Using PBEsol in GPAW, we calculated the band gap of one candidate at a time, looking among 11 crystals that contain sulfur for a value of 0.442 eV within 0.100 eV. From earlier calculations, the formation energy was available for all candidates, as shown here.

```
candidate	structure	formation energy (eV/atom)
Ti6SeS5	P-6m2	-1.53
V2S5	I4/mmm	-0.35
MgZnSeS	P4/mmm	-0.92
Ag3SbS3	R3c	-0.13
Al2CdS4	I-4	-0.98
CoS	NiAs type	-0.42
NaLaS2	R-3m	-1.87
NaY2CuS4	Cmcm	-1.69
Cd7HgS8	Cm	-0.59
Cd4TeSe2S	P-42m	-0.52
MgTiIn2S6	R3	-0.95
```

For crystals that contain sulfur, earlier results indicated that a higher formation energy mostly went with a smaller band gap. We used this to choose among the candidates.

Starting with Al2CdS4, we found a band gap of 2.830 eV. Since the last result was too high, a candidate with a higher formation energy was taken. For Ag3SbS3 (-0.13 eV/atom), 0.388 eV was obtained. This crystal met the target within the tolerance, and the search ended after two runs.